Calculations with HSE06@PBE in GPAW 26.7.0 were run one candidate at a time to find which of 12 crystals of space group P-43m had a band gap of 1.591 eV, within 0.100 eV. The calculations started from crystal structures that had been relaxed with PBEsol. The following table lists the mean atomic mass, already known for each candidate.

```
candidate  mean atomic mass (u)
Na3NbS4                    36.3
Ga4As3P                    66.8
NbAg3Se4                   91.6
ZnCd3S4                    66.4
Cd3HgS4                    83.3
AlB3N4                     14.4
LiBF4                      15.6
SiGe3C4                    36.8
Ga3InAs4                   78.0
Mg3ZnSe4                   56.8
Na7LiSe4                   40.3
SiSn3C4                    54.0
```

The choice of the next candidate followed earlier results for crystals of space group P-43m, in which a higher mean atomic mass was mostly accompanied by a smaller band gap.

The calculation for the first candidate, SiSn3C4, gave 2.402 eV.

The result was above the target, and we moved to a higher mean atomic mass with ZnCd3S4 (66.4 u), which gave 2.319 eV.

Because the last result was too high, Ga3InAs4, with a higher mean atomic mass of 78.0 u, was calculated next and gave 0.886 eV.

A linear estimate from the last two results placed the target near a mean atomic mass of 72.3 u. The closest remaining candidate was Ga4As3P (66.8 u), which gave 1.593 eV.

The calculation for Ga4As3P gave 1.593 eV, which met the target of 1.591 eV. In total, four runs were needed.